Searching silicon-doped crystals for a target maximum gap near the Fermi level

Using PBEsol in Quantum ESPRESSO 7.5, we calculate the maximum gap near the Fermi level of 12 silicon-doped crystals one at a time until we find one that reaches 1.983 eV within 0.100 eV. From earlier calculations we already know the distance to the site's neighbours of each candidate, as listed in the following table.

```
candidate  crystal structure                                                              defect  mean distance to neighbours (Å)
GaBP2                   P3m1                                          Si-doped, cell of 36 atoms                            2.217
GeO2                P4_12_12                                          Si-doped, cell of 24 atoms                            1.630
SrZn2P2                P-3m1                                          Si-doped, cell of 30 atoms                            2.444
ScAl3N4                 P3m1                                          Si-doped, cell of 32 atoms                            1.800
Ca3BN3                P4/mmm                                          Si-doped, cell of 28 atoms                            1.811
ScAl2GaN4               P3m1                                          Si-doped, cell of 32 atoms                            1.799
BPS4                     I-4                                          Si-doped, cell of 30 atoms                            2.132
Li2AlGaO4               C2/m                                          Si-doped, cell of 32 atoms                            1.823
GaInN2                  P3m1                                          Si-doped, cell of 36 atoms                            2.324
YAl2InN4                P3m1  Si-doped, +3% biaxial strain in the (0001) plane, cell of 32 atoms                            1.837
KAlTe2                I4/mcm   Si-doped, −2% biaxial strain in the (001) plane, cell of 32 atoms                            2.664
TiP2O7                  Pa-3                                          Si-doped, cell of 40 atoms                            1.615
```

Our choice is guided by earlier results for silicon-doped crystals, in which a larger distance to the site's neighbours mostly went along with a smaller maximum gap near the Fermi level.

1. Our first choice is Si-doped GaInN2, for which we obtain 0.286 eV.
2. To raise the result, a candidate with a smaller distance to the site's neighbours is selected: Si-doped Li2AlGaO4 (1.823 Å), giving 4.492 eV.
3. By a linear estimate from the last two results, the target should lie at a distance to the site's neighbours of about 2.122 Å. The candidate left that comes nearest is Si-doped BPS4, with 2.132 Å, and its result is 1.947 eV.

The result lies close enough to the target of 1.983 eV, and this crystal is therefore the one sought.